This report covers a search for the share of Ge replaced by Si that gives Li2La2Ge3 (Cmcm) a lattice parameter c of 7.0760 Å within 0.0070 Å, based on PET-MAD-S 1.6 calculations in UPET. Runs can only be made at the following settings: 0, 16.7, 66.7, 83.3 and 100 %.

A first run at 66.7 % gives a value of 7.0386 Å.

This is too low, and the direction is not yet known. A second run at 100 % gives 6.9708 Å.

Wrong direction. Going back past the earlier setting to 16.7 % gives 7.0742 Å.

That meets the target of 7.0760 Å within the set tolerance, so no further runs are needed.